Target: a density of 4.31 g/cm³ for SnS2 (Fd-3m), within 0.06 g/cm³. Setting: share of S replaced by O. Method: HSE06 in VASP 6.6.1. For this, the options are 0, 12.5, 50, 75 and 100 %, with nothing outside that list.

First up is 50 %, giving 4.99 g/cm³. This is too high, and the right direction is not yet known. At 100 %, the second run gives 5.62 g/cm³. The result moved the wrong way, so 12.5 %, on the other side, comes next. It gives 4.44 g/cm³. By a linear estimate from the last two points, the target sits at about 3 %. The run at 0 %, the closest available, gives 4.30 g/cm³. This result is within tolerance, and the search is done.